## Finding the pressure that gives GaInAg2S4 (I-4) a chosen volume per atom

This section determines the pressure that brings the volume per atom of GaInAg2S4 (I-4) to 23.31 Å³ within 0.07 Å³. The calculations use PBE in ABINIT. We can run the calculation only at 0, 1, 2 and 4 GPa.

We start the search at 2 GPa, which gives 22.92 Å³. The value so far is too low. Since pressure lowers the volume per atom, the next run moves to 0 GPa, which gives 23.69 Å³.

A linear estimate from the last two runs places the target near 1.0 GPa. We run at 1 GPa, the closest available setting, and obtain 23.29 Å³. With this value inside the tolerance, the search stops. It takes three runs in all.